Among 14 crystals of space group C222 I want to find one with an effective electron mass of 0.62 mₑ, within 0.04 mₑ. The effective electron mass is computed with r2SCAN in GPAW 26.7.0 for one candidate after another.

I start from the band gap of the candidates, which is known from earlier calculations:

<table>
<tr><th>candidate</th><th>band gap (eV)</th></tr>
<tr><td>ZnBe2F6</td><td>6.6</td></tr>
<tr><td>Sc4GeSnTe8</td><td>0.4</td></tr>
<tr><td>Al4GaInAs6</td><td>1.7</td></tr>
<tr><td>Al4Cu2AsPSe4</td><td>1.2</td></tr>
<tr><td>GeC2O6</td><td>5.1</td></tr>
<tr><td>Hf3TiO8</td><td>3.5</td></tr>
<tr><td>Zr2HfSnO8</td><td>4.7</td></tr>
<tr><td>Zr2HfSiO8</td><td>3.9</td></tr>
<tr><td>Ge2SnO6</td><td>3.3</td></tr>
<tr><td>Si2SnO6</td><td>4.0</td></tr>
<tr><td>AlGa5Sb6</td><td>0.7</td></tr>
<tr><td>ZnBe2Cl6</td><td>5.5</td></tr>
<tr><td>In6AsP5</td><td>0.9</td></tr>
<tr><td>ZrSi2O6</td><td>5.6</td></tr>
</table>

Earlier results for crystals of space group C222 show that those with a larger band gap mostly have a larger effective electron mass. I use this to guide my choice.

Starting with GeC2O6, I get 0.69 mₑ. That is too high, so I turn to a crystal with a smaller band gap: Si2SnO6, at 4.0 eV. It gives 0.62 mₑ. This is near enough to 0.62 mₑ, and I take this crystal as the one sought.